**Finding the pressure that gives ScAlGaInO6 (Cm) a target density**

Which pressure gives ScAlGaInO6 (Cm) a density of 5.141 g/cm³, within 0.020 g/cm³? We address this with PET-MAD-S 1.6 calculations in UPET. Calculations are available only at 0, 2.5, 5 and 7.5 GPa.

At 7.5 GPa, the first calculation yields 5.274 g/cm³.
The current result is too high. It is known that pressure raises the density. This points to 2.5 GPa, which yields 5.058 g/cm³.
We draw a straight line through the last two results. It reaches the target at about 4.4 GPa. At 5 GPa, the nearest option, we obtain 5.149 g/cm³.
With this result inside the tolerance, the search stops.